## A search for a target mean nearest-neighbour distance of MgSiN2 (P3m1) by adjusting the share of Si replaced by Sn

At which share of Si replaced by Sn does the mean nearest-neighbour distance of MgSiN2 (P3m1) come to 2.045 Å, within 0.010 Å? This is answered with calculations using r2SCAN in the unnamed plane-wave code. The choice is limited to 0, 25, 50, 75 and 100 %, because runs were possible only at these settings.

A first run at 75 % results in 1.938 Å. This is too low, and one run does not show which way to go, so a second run is made at 25 %. It gives 1.823 Å. The last step led away from the target. Switching to the other side at 100 % gives 2.045 Å. This is within the tolerance, so the search ended after three runs.